Among 11 crystals of space group C2 that contain oxygen, we want the one whose band gap lies within 0.20 eV of 0.88 eV. We calculate the band gap for one candidate at a time with PBE, using the unnamed code.

The table below gives the known mean atomic mass of each candidate.

```
candidate    mean atomic mass (u)
HfSi2O6                     36.74
Hf2SiO6                     53.45
Si2GeO6                     24.98
Zn2Cd3O5                    54.80
GaIn15O24                   54.40
HfO2                        70.16
Hg2O                       139.06
CdHg2O3                     93.60
ZrSi3O8                     25.29
Ba2V3Tl5O12                 74.61
TiSn2O6                     42.36
```

Among crystals of space group C2 that contain oxygen, a higher mean atomic mass has mostly gone with a smaller band gap in earlier results, and this guides which candidate to try next. Run 1: Zn2Cd3O5, giving 0.00 eV. Since the value is too low, the next choice is TiSn2O6, whose mean atomic mass of 42.36 u is lower. It yields 2.18 eV. The last two results, joined by a straight line, indicate a mean atomic mass of about 49.78 u. The next candidate is therefore Hf2SiO6, whose mean atomic mass of 53.45 u is closest, and the calculation gives 4.61 eV. Hf2SiO6 did not follow the rule of thumb and moved the result away from the target. We continue, keeping in mind that mean atomic mass is not the whole story. To bring the value down toward the target, we try a higher mean atomic mass. GaIn15O24, at 54.40 u, gives 0.93 eV. This crystal meets the target of 0.88 eV within the tolerance, so it is the one we were looking for, found after four runs.